Adjusting biaxial strain in the (10-10) plane to set the minimum optical phonon frequency of WS2 (R3m)

Calculations with PBE+D3(BJ) in the unnamed plane-wave code were used to find the biaxial strain in the (10-10) plane at which the minimum optical phonon frequency of WS2 (R3m) came to 296.1 cm⁻¹, to within 0.3 cm⁻¹. Runs were available for -2, -1, 0, +1 and +2 %, and only for these.

The run at 0 % came first and yielded 295.6 cm⁻¹.

A second run was made at -2 %, because the value was too low and one run did not show the direction. This run gave 298.4 cm⁻¹.

The runs at -2 % and 0 % fell on opposite sides of the target. A run at -1 %, in between, gave 297.0 cm⁻¹.

No setting met the tolerance. The target of 296.1 cm⁻¹ lay between the results for the neighbouring settings -1 % and 0 %, but neither was close enough. The closest was 0 %, with 295.6 cm⁻¹, and a straight line between the two results reached the target at about -0.4 %.